**Which of the crystals of four elements meets the effective hole mass requirement**

The task is to find which of 14 crystals of four elements has an effective hole mass of 3.3 mₑ, within 0.1 mₑ. We calculate the effective hole mass one candidate at a time with PBEsol in VASP.

For each candidate, the minimum direct gap is known from earlier calculations and appears in the following table.

```
candidate    structure  minimum direct gap (eV)
Ca3HfGeO7         I4mm                     3.34
Cs2BaSnI6         P4/m                     1.56
Zr4PdPt3Ge4      P-43m                     0.99
Ti2GeSnO6       P4/mmm                     1.37
LaGa2BiO6        P-3m1                     2.64
Al4InSb4P          I-4                     1.30
Li2CdSnS4        I-42m                     1.86
Zn3Be2SeS4         R3m                     2.71
LaYNb2O8            C2                     3.72
Cd2WGeO6            R3                     1.50
Ca2Mg4Bi3As       P3m1                     0.47
La2ScTaO7         Cmmm                     2.68
SrLi2SiO4       P3_121                     4.91
Y2Sc2Al3N7          Cm                     1.40
```

Among crystals of four elements, those with a larger minimum direct gap mostly have a larger effective hole mass, according to earlier results. We use this to choose the next candidate.

First, Y2Sc2Al3N7 yields 0.5 mₑ. The result falls short of the target. We move to a larger minimum direct gap and take SrLi2SiO4 (4.91 eV), which yields 3.3 mₑ. The result lies within the tolerance, so this is the crystal we look for, found after two runs.